The question is which strain along [010] under uniaxial stress gives W2MoO9 (Cmmm) a transverse strain of 0.138 %, allowing a deviation of 0.030 %. I answer it with VASP 6.6.1, at the PBEsol level. Only the settings -2, -1, +1 and +2 % are open to calculation.

The run at +2 % comes first and gives -0.254 %.

I next try +1 %, because the current value is too low and a crystal that is stretched in one direction usually shrinks across it. The run gives -0.127 %.

On a straight line through the last two runs the target lies at about -1.1 %, so I go to -1 %, the nearest setting on offer. It gives 0.139 %.

This result lies close enough to 0.138 %, and the search ends after three runs.